Selecting a crystal from crystals with the half-Heusler structure by its maximum zone-centre phonon frequency without LO shift

A maximum zone-centre phonon frequency without LO shift of 150.6 cm⁻¹, within 4.0 cm⁻¹, is the target. The 10 candidates are crystals with the half-Heusler structure, and each is calculated individually with PET-OMat-S in UPET.

The mean nearest-neighbour distance of each candidate is known from earlier calculations. The following table lists these values.

| candidate | mean nearest-neighbour distance (Å) |
|---|---|
| BaHF | 2.73 |
| WMoSi | 2.59 |
| MnAuSn | 2.76 |
| MnPtSb | 2.70 |
| ZrPtGe | 2.69 |
| HfPtSn | 2.76 |
| FeNiSb | 2.54 |
| LuPdSb | 2.82 |
| HfMoSi | 2.67 |
| HfCoSi | 2.50 |

Earlier results for crystals with the half-Heusler structure show that those with a larger mean nearest-neighbour distance mostly have a lower maximum zone-centre phonon frequency without LO shift. This guides the choice of candidates.

1. The first candidate, HfMoSi, gives 212.9 cm⁻¹.
2. Since the result lies above the target, a crystal with a larger mean nearest-neighbour distance is taken next: MnPtSb, at 2.70 Å, which gives 171.2 cm⁻¹.
3. Since the result is too high, BaHF is chosen next for its larger mean nearest-neighbour distance of 2.73 Å. It yields 702.2 cm⁻¹.
4. The rule of thumb fails for BaHF, whose result moved away from the target. The mean nearest-neighbour distance does not determine everything. Since the result is too high, LuPdSb is chosen next for its larger mean nearest-neighbour distance of 2.82 Å. It yields 148.8 cm⁻¹.

This crystal is therefore the one that was sought.